Calculations with PBEsol in the unnamed plane-wave code determine the volume per atom of 11 crystals of space group Amm2 that contain tin, one at a time, until one comes to 15.833 Å³, within 0.200 Å³. The mean atomic mass is already known for each candidate:

\begin{tabular}{lr}
\hline
candidate & mean atomic mass (u) \\
\hline
Cu2AuSn & 110.7 \\
MoSnO5 & 42.1 \\
GaCuAg5Sn & 98.9 \\
Ge3SnPb3C & 121.3 \\
Sr2ZrSnO6 & 48.1 \\
GaCu2Ag4Sn & 93.4 \\
Al4SiSnO10 & 25.9 \\
Ga4SiSnO10 & 36.6 \\
SrTi2SnO6 & 39.8 \\
CaMg5GeSnO2 & 38.5 \\
In4SiSnO10 & 47.9 \\
\hline
\end{tabular}

Earlier results for crystals of space group Amm2 that contain tin show that those with a higher mean atomic mass mostly have a larger volume per atom. This trend guided the choice of candidates.

The search starts with MoSnO5, which gives 13.917 Å³. This is too low, so a crystal with a higher mean atomic mass is next: Sr2ZrSnO6, at 48.1 u. It gives 13.748 Å³. Sr2ZrSnO6 goes against the rule of thumb and moves away from the target. Other factors than the mean atomic mass play a part, and the search goes on. Since the value is below the target, GaCu2Ag4Sn is chosen for its higher mean atomic mass of 93.4 u. Its result is 15.925 Å³. This is the crystal sought. The search took three runs.